# Finding the strain along [001] under uniaxial stress that gives GeSiC2 (P-4m2) a chosen uniaxial stress

Using GFN1-xTB in tblite 0.8.0, we will search for the strain along [001] under uniaxial stress at which the uniaxial stress of GeSiC2 (P-4m2) comes to 2.224 GPa, allowing a deviation of 0.200 GPa. For this question, the allowed settings are -1, -0.5, +0.5 and +1 %. A run at any other setting is not possible.

The first calculation, at -1 %, gives -2.232 GPa. So far the value is too low. Since more stretching needs more tensile stress, the next setting should lie on the side this points to, so we try -0.5 %. It gives -1.122 GPa.

A straight line through the last two runs reaches the target at about +1.01 %. The nearest available setting is +1 %, which gives 2.277 GPa. This result is close enough to the target of 2.224 GPa, and the search stops here after three runs.